Finding a target minimum direct gap among films that contain aluminium

Among 14 films that contain aluminium, one with a minimum direct gap of 1.138 eV, within 0.100 eV, is sought. Calculations use r2SCAN in the unnamed code, for one candidate at a time. Earlier calculations give the mean nearest-neighbour distance of each candidate. The table lists these values.

```
candidate         crystal structure                    film  mean nearest-neighbour distance (Å)
AlAgSe2(110)                  I-42d                   6.4 Å                                2.400
Al5GaN6(10-10)                    –  9 Å, Al at the surface                                1.843
Al2CS(11-20)                    R3m                   8.7 Å                                1.998
Al2PN(11-20)                   P3m1                   5.2 Å                                1.958
AlCuO2(10-10)              P6_3/mmc                   7.4 Å                                1.847
YAlO3(11-20)                   R-3c                  10.6 Å                                1.932
AlGa2As3(100)                  Imm2                   8.0 Å                                2.432
LaAlO3(11-20)                  R-3c                   5.4 Å                                1.941
NbAlO4(010)                    Pbcn                  11.3 Å                                1.831
AlGaInAs3(10-10)             P6_3mc                  10.6 Å                                2.468
AlGa3InP5(11-20)                R3m                   7.8 Å                                2.352
Al2GaP3(11-20)                 P3m1                   9.7 Å                                2.339
AlGaIn2P4(010)                   Cm                  10.0 Å                                2.396
Sc4AlGaN6(010)                 C2/m                  13.8 Å                                2.102
```

The choice follows a trend seen in earlier results for films that contain aluminium. Those with a larger mean nearest-neighbour distance mostly have a smaller minimum direct gap.

For AlGa3InP5(11-20), the first candidate, the minimum direct gap is 1.897 eV.

Since the result is too high, AlGaInAs3(10-10) comes next. Its mean nearest-neighbour distance of 2.468 Å is larger. The calculation gives 1.169 eV.

The crystal matches the target within the tolerance. The search ends.